We want a crystal with an effective hole mass of 1.04 mₑ, to within 0.05 mₑ, from a list of 16 crystals that contain silver. The calculations, with r2SCAN+rVV10 in VASP 6.6.1, go one candidate at a time. Previous calculations have established the band gap of every candidate. These values are collected in the following table.

| candidate | structure | band gap (eV) |
|---|---|---|
| CsKScAgCl6 | F-43m | 3.526 |
| ScAgI4 | P2/m | 1.116 |
| ScAgS2 | P-42_1m | 0.943 |
| AgBiP2Se6 | R-3 | 1.633 |
| YAgS2 | P-42_1m | 1.592 |
| CaAg2S2 | P-3m1 | 1.240 |
| Ag2ReCl6 | R-3 | 1.300 |
| CsKLaAgCl6 | F-43m | 3.846 |
| TaAgO3 | R-3c | 2.200 |
| YScAg2S4 | Cmm2 | 1.245 |
| Ag2ClF | P4/mmm | 0.558 |
| CsKAgSbCl6 | F-43m | 1.513 |
| LiAgCl2 | R-3m | 3.060 |
| ScAgBr4 | P2/m | 1.658 |
| Ag2WSe4 | I-42m | 1.163 |
| AgCNO | Cm | 2.548 |

The choice of candidates is guided by what earlier results show for crystals that contain silver: a larger band gap usually comes with a larger effective hole mass. The first candidate is CaAg2S2, whose effective hole mass comes out at 0.48 mₑ. This is too low, so the next candidate should have a larger band gap: AgCNO, with 2.548 eV. It gives 1.57 mₑ. Joining the last two results with a straight line points to a band gap near 1.912 eV. The closest remaining candidate is ScAgBr4, at 1.658 eV, which yields 1.05 mₑ. The value now falls within the accepted range around the target, so this is the crystal the search was after.